## The elastic constant C13 of crystals that contain strontium: selecting a candidate with a desired value

Which of 12 crystals that contain strontium has an elastic constant C13 of 59.71 GPa, to within 2.00 GPa? To answer this, the elastic constant C13 is calculated with PBEsol in VASP for one candidate at a time. Previous calculations supply the following values of the mean nearest-neighbour distance for the candidates.

| candidate | mean nearest-neighbour distance (Å) |
|---|---|
| Sr2AsBr (R-3m) | 3.111 |
| BaSr2CaSb2O (I4mm) | 2.798 |
| Sr2BrN (R-3m) | 2.764 |
| SrCaPI (P4/mmm) | 3.059 |
| Sr2CaO3 (P-3m1) | 2.494 |
| SrHfN2 (R-3m) | 2.332 |
| SrO (NiAs type) | 2.556 |
| SrMg2N2 (P4mm) | 2.151 |
| SrCd2Bi2 (P-3m1) | 3.041 |
| BaSrAsCl (P4/mmm) | 3.164 |
| SrInSn (P6_3/mmc) | 3.050 |
| SrCuP (P6_3/mmc) | 2.617 |

For crystals that contain strontium, earlier results suggest that a larger mean nearest-neighbour distance usually accompanies a lower elastic constant C13, and the candidates are chosen with this in mind.

The search begins with SrInSn, whose elastic constant C13 is calculated to be 23.37 GPa. The result lies below the target. A candidate with a smaller mean nearest-neighbour distance is therefore selected, namely Sr2CaO3, at 2.494 Å, and its calculation yields 59.67 GPa. The result matches the target of 59.71 GPa, so this crystal is the one sought.